Calculations with PBE in FLEUR were used to find the share of Se replaced by S at which CdSe (zinc blende) attains a band gap of 0.60 eV, within 0.03 eV. Results can be obtained at 0, 25, 50, 75 and 100 %, and at no other settings.

The calculation at 100 %, the first of the series, gave 1.03 eV.
With the first run placed at the end of the range and its value found to be too high, the settings on one side were excluded. The calculation at 75 % followed and gave 0.86 eV.
The direction proved correct but the step too small, and a further run at 50 % gave 0.70 eV.
According to a straight line through the two latest results, the target lies at about 34 %. At 25 %, the nearest possible setting, 0.59 eV was obtained.
This lies within the tolerance, and the search was ended after four runs.

The runs described above are listed in the following table in the order in which they were performed.

```
share replaced (%)  band gap (eV)
100                          1.03
75                           0.86
50                           0.70
25                           0.59
```